Which of these 15 crystals with the spinel structure has a net spin moment per atom of 0.569 μB? We accept anything within 0.040 μB and check candidates one by one with PBE calculations in VASP. Here is the volume per atom for each candidate, known from earlier calculations:

```
candidate  volume per atom (Å³)
Cr2CuS4                    17.0
CrGa2O4                    11.2
Cu2SnO4                    11.8
Mn2ZnSe4                   21.8
Co2CuO4                     9.6
Cr2CdSe4                   22.9
ZnCr2Se4                   21.2
MgNi2O4                    10.2
Y2MnSe4                    27.9
GeNi2O4                    10.3
V2ZnSe4                    21.5
CoRh2O4                    11.2
CdFe2O4                    12.2
ZnNi2O4                    10.1
Cr2CuO4                    10.5
```

Earlier results give a useful rule for crystals with the spinel structure: where the volume per atom is larger, the net spin moment per atom is mostly larger as well. We let this guide the choice.

We start with ZnCr2Se4, and its net spin moment per atom comes out as 0.857 μB. The result exceeds the target, so a smaller volume per atom is needed. CdFe2O4 has 12.2 Å³ and gives 1.357 μB. That went the wrong way: CdFe2O4 took us away from the target. The volume per atom is only a rough guide. To bring the value down, ZnNi2O4 is calculated (volume per atom 10.1 Å³, smaller): 0.286 μB. The linear estimate from the last two results is a volume per atom of about 10.7 Å³. We take Cr2CuO4 (10.5 Å³), the closest one left, and get 0.714 μB. The result exceeds the target. The next choice, MgNi2O4, has a smaller volume per atom of 10.2 Å³ and gives 0.286 μB. As the result falls short of the target, GeNi2O4, with a larger volume per atom of 10.3 Å³, is calculated next and gives 0.571 μB. This is the one, so we stop the search here.